**Screening crystals of space group Pm-3m for a given refractive index**

Here 10 crystals of space group Pm-3m are screened for a refractive index of 1.56, within 0.02. The refractive index of each candidate is computed separately with r2SCAN in the unnamed plane-wave code.

For each candidate, the band gap is available from earlier calculations. The table that follows gives these values.

```
candidate  band gap (eV)
CsRb3H4            2.865
Na3ClO             2.742
K4Br3Cl            5.212
BaSr3O4            2.932
Li4ClF3            8.469
Cs3RbF4            6.000
Cs3RbH4            2.200
Mg4TeSe3           1.854
Ba3SrO4            2.509
Ca3PbF8            5.500
```

Earlier results for crystals of space group Pm-3m point to a relation between band gap and refractive index. A larger band gap mostly comes with a lower refractive index. The search is guided by this relation.

Mg4TeSe3 is calculated first. The result is 2.49.

Since the result is too high, Li4ClF3 is chosen next for its larger band gap of 8.469 eV. It yields 1.49.

Being below the target, this calls for a candidate with a smaller band gap. Cs3RbF4, at 6.000 eV, gives 1.49.

A result that is too low calls for a smaller band gap. The candidate Ca3PbF8 has 5.500 eV. It yields 1.57.

The result meets the target of 1.56 within the tolerance. This crystal is the one sought, and the search ends after four runs.